For Y4SiO8 (C2/m), the aim was to find the pressure at which the mean nearest-neighbour distance came to 2.021 Å, to within 0.001 Å. This was done by calculations with r2SCAN, using VASP 6.6.1. No settings other than 0, 1.5, 3 and 6 GPa could be used for the runs.

At 0 GPa, the first calculation yielded 2.025 Å.

So far the result had been too high. It is known that pressure usually brings the atoms closer together. The search therefore moved to 1.5 GPa, and this gave 2.021 Å.

The result was therefore close enough to the target of 2.021 Å, and no further runs were made.